We look for the share of Ta replaced by V that brings the lattice parameter b of Ta3NbO10 (Pm) to 3.562 Å, with a tolerance of 0.010 Å. The calculations use r2SCAN as implemented in VASP 6.6.1. The calculations are limited to a fixed set of settings, namely 0, 33.3, 66.7 and 100 %.

The first run, at 66.7 %, gives 3.406 Å. The result lies below the target. To learn which way to go, we add a run at 0 %, which gives 3.563 Å. With the result inside the tolerance around the target of 3.562 Å, the search is complete. If we interpolate between the runs, the point where the result equals 3.562 Å lies near 0.4 %.